**Finding the wanted band gap among crystals of space group Pm-3m**

We search 12 crystals of space group Pm-3m for a band gap of 3.6 eV, with a tolerance of 0.2 eV. Candidates are calculated one by one using PBE+D4 in CP2K.

The table below lists the formation energy of each candidate from earlier calculations.

| candidate | formation energy (eV/atom) |
|---|---|
| KAg3Cl4 | −0.875 |
| Rb3NaBr4 | −1.853 |
| Lu4Bi3P | −0.856 |
| Ca3BiN | −1.036 |
| CsRb3H4 | −0.250 |
| Cs3RbH4 | −0.273 |
| Na3LiCl4 | −1.927 |
| K3AgCl4 | −1.656 |
| Lu4Sb3P | −1.107 |
| Ba3BiN | −0.800 |
| RbNa3Br4 | −1.742 |
| NaLi3Cl4 | −1.941 |

The search is guided by earlier results for crystals of space group Pm-3m: where the formation energy is higher, the band gap is mostly smaller. The first candidate is Na3LiCl4. Its band gap comes out as 5.2 eV. The value is too high. K3AgCl4, with a higher formation energy of −1.656 eV/atom, comes next and gives 1.9 eV. The last two results, joined by a straight line, point to a formation energy near −1.796 eV/atom. Running RbNa3Br4, whose formation energy of −1.742 eV/atom is the nearest among those left, gives 3.6 eV. This is the crystal the search was looking for.